The aim is to identify, among 12 crystals that contain lithium, one whose formation energy equals -1.89 eV/atom within 0.08 eV/atom. Each candidate is calculated separately in VASP 6.6.1 using r2SCAN. Each candidate is listed below with its previously known mean atomic mass.

```json
[
  {"candidate": "LiTaO2 (P6_3/mmc)", "mean atomic mass (u)": 55.0},
  {"candidate": "Li4Br3Cl (Pm-3m)", "mean atomic mass (u)": 37.9},
  {"candidate": "Li2BiAsO6 (P4/m)", "mean atomic mass (u)": 39.4},
  {"candidate": "LiTlCl3 (Fm-3m)", "mean atomic mass (u)": 63.5},
  {"candidate": "LiZnAuSn (F-43m)", "mean atomic mass (u)": 97.0},
  {"candidate": "Li2ZrO3 (C2/c)", "mean atomic mass (u)": 25.5},
  {"candidate": "LiCo6P4 (P-6m2)", "mean atomic mass (u)": 44.0},
  {"candidate": "LiHfAlPd (F-43m)", "mean atomic mass (u)": 79.7},
  {"candidate": "Li2GeO3 (Cmc2_1)", "mean atomic mass (u)": 22.4},
  {"candidate": "K3LiBr4 (Pm-3m)", "mean atomic mass (u)": 55.5},
  {"candidate": "LiAlTe2 (R3m)", "mean atomic mass (u)": 72.3},
  {"candidate": "CsLiWO4 (I-4)", "mean atomic mass (u)": 55.4}
]
```

The search is guided by earlier results for crystals that contain lithium: in these, a higher mean atomic mass is mostly accompanied by a higher formation energy. For the first candidate, Li2ZrO3, the calculation yields -3.02 eV/atom. With the value too low, LiTaO2 is chosen next for its higher mean atomic mass of 55.0 u. The calculation returns -2.62 eV/atom. Too low. The search turns to LiAlTe2, whose mean atomic mass of 72.3 u is higher, and finds -0.75 eV/atom. Linear estimation from the two latest results points to a mean atomic mass near 61.8 u. The remaining candidate closest to this is LiTlCl3 (63.5 u), for which the result is -1.06 eV/atom. That is too high, so the next candidate has a lower mean atomic mass: CsLiWO4, at 55.4 u. It gives -2.43 eV/atom. A straight line through the last two results puts the target at a mean atomic mass of about 58.6 u. Among the remaining candidates, K3LiBr4 comes nearest, with 55.5 u, and it gives -1.94 eV/atom. This lies within the tolerance around the target of -1.89 eV/atom, so this crystal is the one sought. The search required six runs.